The aim is to find, among 13 crystals of space group P-3m1, a crystal whose volume per atom is 16.6 Å³ within 0.6 Å³. Each candidate is calculated in turn with HSE06 in the unnamed plane-wave code.

Already available for each candidate is its mean atomic mass, as follows.

| candidate | mean atomic mass (u) |
|---|---|
| SrMg2As2 | 57.2 |
| WMo3N4 | 66.0 |
| AlCo2Si2 | 40.2 |
| Al3Ir2 | 93.1 |
| Nb4W5 | 143.4 |
| Sr2MgS3 | 49.3 |
| Hf2CN4 | 60.7 |
| TiNbAlC | 44.9 |
| Ta4W5 | 182.6 |
| Ti3C2 | 33.5 |
| Ba2MgS3 | 65.9 |
| Mg2NbO3 | 31.6 |
| Ba2SrCaNb2O9 | 48.8 |

The choice rests on earlier results for crystals of space group P-3m1, in which a higher mean atomic mass mostly comes with a larger volume per atom. Calculated first, AlCo2Si2 gives a volume per atom of 11.9 Å³. Since the value is too low, WMo3N4 follows, with its higher mean atomic mass of 66.0 u. The result is 9.8 Å³. WMo3N4 goes the wrong way, which shows that mean atomic mass is not all that matters. The search continues from here. Since the value is too low, Al3Ir2 follows, with its higher mean atomic mass of 93.1 u. The result is 15.4 Å³. That is too low, so a crystal with a higher mean atomic mass comes next: Nb4W5, with 143.4 u. It gives 16.6 Å³. Its result matches the target of 16.6 Å³ within the tolerance, and the search stops after four runs.